**Searching crystals of space group R-3m for a target minimum direct gap**

There are 16 crystals of space group R-3m to choose from. We want one with a minimum direct gap of 0.7 eV, give or take 0.1 eV. Each candidate is calculated in turn with LDA (VWN) in FLEUR MaX-R8.1. A separate method, PBEsol, was used earlier to relax the crystal structures. Here are the candidates with their mean atomic mass, which is already known.

| candidate | mean atomic mass (u) |
|---|---|
| Sc3GaN4 | 32.58 |
| CsLaS2 | 83.98 |
| AlCuO2 | 30.63 |
| NaSbS2 | 52.22 |
| LiCu3O2 | 38.26 |
| ZrTiO4 | 33.85 |
| InCuO2 | 52.59 |
| MgZnSe2 | 61.91 |
| MgO | 20.15 |
| MgZnO2 | 30.42 |
| HfSi5N8 | 30.78 |
| InAlN2 | 42.45 |
| GaCuO2 | 41.32 |
| ScCuF4 | 30.75 |
| Al4C3 | 20.57 |
| NaCu3O2 | 40.94 |

For crystals of space group R-3m, earlier results point one way. When the mean atomic mass is higher, the minimum direct gap is mostly smaller. That helps decide which candidate to try. First up is MgO, with a minimum direct gap of 4.1 eV. The result is above the target. We turn to a crystal with a higher mean atomic mass: MgZnSe2, at 61.91 u. Its result is 0.5 eV. A linear estimate puts the ideal mean atomic mass at about 59.59 u. Among those left, InCuO2 is nearest with 52.59 u. It gives 0.7 eV. The result is within the tolerance of the target value. This crystal is the answer.